Goal: find the biaxial strain in its plane at which TiSe2 (single layer) has a work function of 5.484 eV, give or take 0.007 eV. Method: vdW-DF-cx in SIESTA. Calculations were possible at -3, -1.5, 0, +1.5 and +3 %, and at no other settings.

At 0 % the result is 5.502 eV.

The value is above the target, but one run says nothing about the slope. A second run at +3 % gives 5.506 eV.

Wrong direction. Going to the other side, at −3 %, gives 5.422 eV.

The results at −3 % and 0 % bracket the target. The run at −1.5 %, which lies between them, gives 5.465 eV.

No setting hits the target. −1.5 % and 0 % are neighbours and their results bracket 5.484 eV, yet both fall outside the tolerance. Best of the two is 0 % at 5.502 eV. Interpolating linearly, the target would be reached near −0.7 %.